This search looked for the biaxial strain in the (010) plane at which TaSbP4O10 (Pc) had a minimum direct gap of 1.572 eV, within 0.006 eV. All runs used PBE in VASP 6.6.1. Runs were limited to -1.5, -1, -0.5 and 0 %, and the answer was sought among these settings only.

The first run, at 0 %, gave 1.646 eV. The opening run sat at one end of the range of settings, and its result was too high. That left settings on one side only, and the run at -1 % that followed gave 1.570 eV. This was within the tolerance, and the search ended there. Interpolating between the runs, exactly 1.572 eV would have been reached at about -0.974 %.